The lattice parameter a of ZrHfO4 (Pmmn) was calculated with VASP 6.6.1 at the PBEsol level for several values of the pressure, until a value of 3.555 Å was reached within 0.001 Å. Only the settings 0, 1.5, 3 and 4.5 GPa could be sampled in the calculations.

A value of 3.569 Å resulted from the initial run at 0 GPa. The value obtained so far was too high. Since pressure usually shortens the lattice parameters, the search moved to 1.5 GPa, which gave 3.562 Å. Linear estimation from the last two runs gives approximately 3.0 GPa. The calculation was therefore performed at 3 GPa, the nearest setting available, and gave 3.555 Å. The target of 3.555 Å is thus met within the tolerance, and the search was concluded after three runs.